We are looking among 8 crystals of space group Imm2 for one with a Debye temperature of 758.59 K, give or take 20.00 K. Candidates are calculated one by one with r2SCAN in the unnamed plane-wave code.

We already have the mean nearest-neighbour distance of every candidate from earlier calculations. The table sums it up.

```
candidate   mean nearest-neighbour distance (Å)
LiIn2BiSeS                               2.5987
VMoN2                                    2.1116
VWN2                                     2.1122
ZnHg2S3                                  2.4117
AlIn2Sb3                                 2.7278
CuSi2P3                                  2.2352
Cd3SeS2                                  2.5619
Cu2SiTe3                                 2.5372
```

Within crystals of space group Imm2, the Debye temperature is mostly lower when the mean nearest-neighbour distance is larger, based on earlier results. We lean on that here.

For the first candidate, LiIn2BiSeS, the Debye temperature is 186.05 K. The result is below target, so a smaller mean nearest-neighbour distance is called for. VWN2 has 2.1122 Å and comes out at 721.08 K. That is too low, so we move to a crystal with a smaller mean nearest-neighbour distance: VMoN2, at 2.1116 Å. It gives 867.81 K. Summary of where the search ended: after three runs, the results and the guiding rule point to a mean nearest-neighbour distance between 2.1116 Å and 2.1122 Å. None of the candidates we have not yet tried sits in that window. For reference, the nearest value we found was 721.08 K, for VWN2.